### Identifying a crystal with a specified band gap among crystals of space group P3m1

Which of 9 crystals of space group P3m1 has a band gap of 2.164 eV, within 0.050 eV? Candidates are calculated one at a time with PBE+SOC in VASP 6.6.1. The following table gives the volume per atom of every candidate. These values come from earlier calculations.

| candidate | volume per atom (Å³) |
|---|---|
| GaBPN | 12.02 |
| WMoSiGe | 15.50 |
| Ga2InN3 | 13.17 |
| WMoSiC | 12.63 |
| MgCdTeS | 29.86 |
| InBPN | 14.12 |
| SiGe4Sn3 | 28.01 |
| AlGa2N3 | 11.39 |
| AlBPN | 11.62 |

The choice was guided by earlier results for crystals of space group P3m1, in which a larger volume per atom mostly comes with a smaller band gap.

The first calculation is for WMoSiC and gives 0.000 eV.

Too low a value calls for a smaller volume per atom. The next candidate, AlGa2N3 with 11.39 Å³, gives 2.144 eV.

This crystal is therefore the one that was looked for.